**A search for a given electron affinity among films with (110) faces**

We search 11 films with (110) faces for an electron affinity of 3.70 eV, within 0.08 eV, using r2SCAN calculations in VASP, one candidate after another. Earlier calculations give the band gap of each candidate, listed in the table below.

```
candidate,crystal structure,film,band gap (eV)
TiRuTe(110),half-Heusler,8.6 Å,0.40
ScNiSb(110),half-Heusler,12.8 Å,0.20
Pb3TeSe2(110),P2/m,11.4 Å,0.75
HgS(110),zinc blende,10.4 Å,0.76
SrMgSe2(110),P4/mmm,11.8 Å,1.74
BeS(110),zinc blende,20.7 Å,3.35
YScInN3(110),I4mm,9.4 Å,1.21
SiC(110),zinc blende,"7.7 Å, H-capped",2.45
Ba2S3(110),I4_1md,6.2 Å,2.05
Cs2Te3(110),Cmc2_1,20.6 Å,0.93
LaSO(110),Cmce,8.1 Å,2.33
```

In earlier results for films with (110) faces, crystals with a larger band gap mostly show a smaller electron affinity. That is the rule used here to select candidates.

First, Ba2S3(110) is calculated, giving 2.10 eV. With the value below the target, ScNiSb(110) is chosen for its smaller band gap of 0.20 eV. It yields 3.69 eV. Here the search ends, since this is the crystal we wanted.